Task: find the pressure at which the density of ZnTe (wurtzite) reaches 6.11 g/cm³, within 0.02 g/cm³. Each run calculates the density with bond-order in LAMMPS. Calculations can be run at 0, 1.5, 3 and 4.5 GPa and at no other settings.

Run 1 at 4.5 GPa: 6.23 g/cm³.

The value is too high, and pressure raises the density. The next setting is therefore 1.5 GPa, with a result of 5.98 g/cm³.

Drawing a straight line through the last two runs puts the target at about 3.1 GPa. The run at 3 GPa, nearest to it, gives 6.11 g/cm³.

This is within the tolerance, so the search ends.

Each run from this workflow appears below, in the sequence in which it was made.

```json
[
  {"pressure (GPa)": 4.5, "density (g/cm³)": 6.23},
  {"pressure (GPa)": 1.5, "density (g/cm³)": 5.98},
  {"pressure (GPa)": 3, "density (g/cm³)": 6.11}
]
```